The task: find the biaxial strain in the (001) plane at which GeO2 (rutile) has a band gap of 0.996 eV, to within 0.006 eV. We compute with LDA in Elk. Before these calculations, PBE relaxes the crystal structures. Runs are possible at 0, +0.75, +1.5 and +2.25 %, and at no other setting.

The search begins at 0 %, which gives 1.085 eV. The run at the extreme setting returns a value above the target. This leaves settings on one side only, and the next candidate there is +1.5 %. It yields 0.996 eV. This matches the target 0.996 eV within the tolerance, so no further run is needed. The search uses two runs.